## Target mean nearest-neighbour distance for Cu5Pt (Cmmm): search over thickness of a film with (010) faces

Task: find the thickness of a film with (010) faces at which the mean nearest-neighbour distance of Cu5Pt (Cmmm) reaches 2.6016 Å, within 0.0008 Å. Each run calculates the mean nearest-neighbour distance with MACE-MPA-0 in MACE 0.3.16. Only the settings 5.4, 10.8, 16.1 and 21.5 Å are available for runs.

A first run at 10.8 Å yields 2.5891 Å.
This is too low, and one run does not show which way to go, so a second run is made at 5.4 Å. It gives 2.6021 Å.
This is within the tolerance, so the search ends.